### Which of the crystals of four elements has the wanted elastic constant C33

This section describes a search among 14 crystals of four elements for an elastic constant C33 of 439.4 GPa, allowing 20.0 GPa. Candidates are calculated one at a time with PET-MAD-S 1.6+D3(BJ) in UPET.

For each candidate, the volume per atom is already known from earlier calculations, and we list it below.

\begin{tabular}{lrr}
\hline
candidate & structure & volume per atom (Å³) \\
\hline
Rb2CaZnF6 & P4/mmm & 15.60 \\
MgScSe2I & I-4m2 & 29.00 \\
AlGa2InSe4 & P3m1 & 25.54 \\
Ba2Zr2N3F3 & P-4m2 & 15.68 \\
YSc2Al2N5 & R-3m & 10.57 \\
Ba2Hf2N3F3 & P-4m2 & 15.35 \\
BeCdSeS & R3m & 20.70 \\
Al4Te2SeS & P3m1 & 26.97 \\
Rb4TiPtBr12 & P-3m1 & 31.29 \\
GaInTeSe & P3m1 & 29.77 \\
YAlGaN3 & P3m1 & 10.57 \\
GaIn7TeSe7 & P3m1 & 29.34 \\
Y2Sc3Al2N7 & R3m & 11.20 \\
In4Te2SeS & P3m1 & 31.42 \\
\hline
\end{tabular}

Earlier results for crystals of four elements show that those with a larger volume per atom mostly have a lower elastic constant C33. We use this to guide the choice among the candidates.

Starting with Ba2Zr2N3F3, we obtain an elastic constant C33 of 218.5 GPa. The result lies below the target, and we therefore turn to a crystal with a smaller volume per atom: YSc2Al2N5, whose volume per atom is 10.57 Å³. It gives 467.7 GPa. A straight line through the last two results puts the target at a volume per atom of about 11.15 Å³. Of the candidates left, Y2Sc3Al2N7 comes nearest, at 11.20 Å³, and it gives 447.4 GPa. With this value inside the tolerance, the search is complete after three runs, and this crystal is the one sought.